Aim: among 15 films that contain silicon, find one with a density of states near the Fermi level of 0.627 states/eV per atom (tolerance 0.020 states/eV per atom). Each candidate is calculated in turn with r2SCAN, using the unnamed plane-wave code.

Previously calculated mean nearest-neighbour distance per candidate:

```
candidate        crystal structure                     film  mean nearest-neighbour distance (Å)
NbSiAs(100)                 P4/nmm                   10.4 Å                               2.5781
Si7C(010)                       Cm                    7.3 Å                               2.0885
W2SiGe(11-20)                P-6m2                    7.8 Å                               2.4938
Ni2Pd4Si3(010)                Amm2                   10.6 Å                               2.3405
TiNiSi4(11-20)                R-3m                    7.3 Å                               2.3216
TiVSi2Ge2(110)                F222                    8.2 Å                               2.4905
NiSi2(110)                fluorite                    9.6 Å                               2.2986
CoNiSi2(100)                  P2_1                    4.4 Å                               2.2658
LaRhSi(001)                  P2_13                    9.5 Å                               2.4987
NiPt5SiGe3(010)               Amm2                    6.9 Å                               2.4057
Ta10Si3Pb2(101)                  –  10 Å, Pb at the surface                               2.6032
TiTaSi2Ge2(100)                 C2                   10.6 Å                               2.5614
HfVSi4(010)                   Amm2                    3.6 Å                               2.4119
Y4Ni3Si(001)                     –  11 Å, Si at the surface                               2.5993
CoNi2IrSi4(010)                  –  12 Å, Ir at the surface                               2.2690
```

Within films that contain silicon, earlier results suggest that a larger mean nearest-neighbour distance mostly means a higher density of states near the Fermi level. Candidates picked with that in mind.

Run 1: NiSi2(110), with a density of states near the Fermi level of 0.282 states/eV per atom.

That is below the target. Moved to a larger mean nearest-neighbour distance with TiTaSi2Ge2(100), at 2.5614 Å. Result: 0.453 states/eV per atom.

The value is too low, so the next pick has a larger mean nearest-neighbour distance. Ta10Si3Pb2(101), with 2.6032 Å, gives 0.639 states/eV per atom.

This is the crystal sought (target 0.627 states/eV per atom). Search stopped after three runs.